The target was an effective hole mass of 2.4 mₑ, with a tolerance of 0.1 mₑ, and the candidates were 8 crystals of space group R-3m that contain sulfur. Each run used PBE in the unnamed code and covered a single candidate. The band gap of each candidate was already known from earlier calculations and is listed below.

```
candidate   band gap (eV)
CsS2O6                0.8
Zn2Cr3AlS8            0.4
Mg2AlIn3S8            1.7
CrAl3Cd2S8            1.4
Zn2CrAl3S8            1.4
NaLuS2                2.3
Mg6ZnS7               1.9
TiSn3S8               0.6
```

Among crystals of space group R-3m that contain sulfur, earlier results showed that the effective hole mass was mostly smaller where the band gap was larger. The search followed this trend.

A first run was made for NaLuS2, giving 0.5 mₑ. The value lay below the target, so the search moved to a smaller band gap. For TiSn3S8, with 0.6 eV, the calculation gave 1.0 mₑ. The last value fell short of the target, so Zn2Cr3AlS8, with its smaller band gap of 0.4 eV, was calculated next, giving 2.4 mₑ. With the value inside the tolerance around the target of 2.4 mₑ, this crystal was the answer, found after three runs.